Which of these 10 crystals that contain molybdenum reaches an elastic constant C11 of 617.0 GPa? A miss of up to 20.0 GPa is allowed. We compute the elastic constant C11 of one candidate after another, using MACE-MPA-0 in MACE 0.3.16. Earlier calculations give the formation energy of each candidate. They are listed below.

```
candidate  structure  formation energy (eV/atom)
Al10CoMo         R-3                     -0.1687
AgMo         WC type                      0.5480
Al3Mo         I4/mmm                     -0.3188
WMoB4          P-3m1                     -0.4025
TiNbMo2N4       P3m1                     -0.8280
WMo3N4         P-3m1                     -0.3720
TaNiWMo        F-43m                      0.0479
WMoSi4        P4/nmm                     -0.4384
HfMoN           P3m1                     -0.7716
HfMo2CN2       P-3m1                     -0.7437
```

Earlier results for crystals that contain molybdenum show a pattern. Those with a higher formation energy mostly have a lower elastic constant C11. This guides our choice.

1. Start with WMoSi4. The calculated elastic constant C11 is 518.4 GPa.
2. A lower formation energy should bring the value up. So we try HfMo2CN2, at -0.7437 eV/atom. The result is 414.3 GPa.
3. The result for HfMo2CN2 moved away from the target, against the rule of thumb. So the formation energy is not all that counts. We carry on. A lower formation energy should bring the value up. So we try TiNbMo2N4, at -0.8280 eV/atom. The result is 625.1 GPa.

That is the crystal we wanted. It took three runs.